Screening of crystals of space group C2/m for a set formation energy

The aim is to find, among 9 crystals of space group C2/m, one with a formation energy of -1.57 eV/atom, within 0.06 eV/atom. Candidates are calculated one at a time with PBEsol in the unnamed plane-wave code.

Each candidate's mean atomic mass is known beforehand and shown in the table below.

```
candidate     mean atomic mass (u)
Co2Ni4Pt3                   104.21
GaBiO3                       65.34
Hf6Al2CN                    115.09
Ba2MoSnP4O16                 36.22
Na5In3O4                     43.62
Cs2CuAgO2                    78.21
NbCo4Mo                      70.76
Al2GaInCu4O8                 38.79
In2O3                        55.53
```

For crystals of space group C2/m, earlier results indicate that the formation energy is mostly higher where the mean atomic mass is higher, which informs the choice of candidate. For the first candidate, Hf6Al2CN, the result is -0.83 eV/atom. Since the result is too high, Co2Ni4Pt3 is chosen for its lower mean atomic mass (104.21 u). It gives -0.07 eV/atom. Co2Ni4Pt3 moved the result away from the target. Mean atomic mass is evidently not the only factor, and the search continues. In2O3 follows, as its mean atomic mass of 55.53 u is lower and the last result was too high. The result is -1.56 eV/atom. The search is complete, since this crystal's result is within the tolerance.